## Control of band gap in BeS (zinc blende) by share of Be replaced by Zn

This memo describes a search for the share of Be replaced by Zn at which BeS (zinc blende) has a band gap of 4.38 eV, with a tolerance of 0.02 eV. The calculations use G0W0@PBEsol in VASP 6.6.1. All crystal structures had been relaxed with PBE before the present calculations were made. Only the following settings can be evaluated: 0, 25, 50, 75 and 100 %.

At 50 %, the initial run gives 4.21 eV. The value is too low, and one run alone does not indicate the direction of change. A second run at 0 % gives 4.39 eV. The result is close enough to the target, and the search stops after two runs. If interpolated between the runs, exactly 4.38 eV would correspond to approximately 2.8 %.